At what biaxial strain in the (001) plane does the minimum direct gap of GaInSe2 (I222) reach 0.286 eV, to within 0.008 eV? This is answered with a series of r2SCAN calculations in VASP 6.6.1. The workflow supports runs at the following settings only: -0.75, 0, +0.75 and +1.5 %.

We start at -0.75 %, which gives 0.191 eV. With the first run at the limit of the range giving too low a value, the remaining settings all lie on one side of it. Of these, +0.75 % is taken next. The result is 0.264 eV. Drawing a straight line through the two most recent points suggests about +1.20 %. The closest setting that can be used is +1.5 %, yielding 0.306 eV. Between +0.75 % and +1.5 %, which are neighbours among the available settings, the result passes through 0.286 eV without either run landing within the tolerance. The closest result is 0.306 eV, from +1.5 %. Interpolating linearly gives an estimate of about +1.14 %.